Here the biaxial strain in the (0001) plane is varied until the calculated in-plane stress of CdH2O2 (P-3m1) lies within 0.200 GPa of 1.178 GPa. All runs use r2SCAN+D3(BJ) in GPAW. Runs are possible only at the following settings: -1, -0.5, +0.5 and +1 %.

The first run, at +1 %, gives 1.526 GPa. The value obtained so far is too high. Because more stretching needs more tensile stress, the search moves to +0.5 %, which gives 0.771 GPa. No available setting meets the tolerance. The target of 1.178 GPa lies between the results of the neighbouring settings +0.5 % and +1 %, but both miss it by too much. Of the two, +1 % comes closest with 1.526 GPa, and linear interpolation places the target at roughly +0.77 %.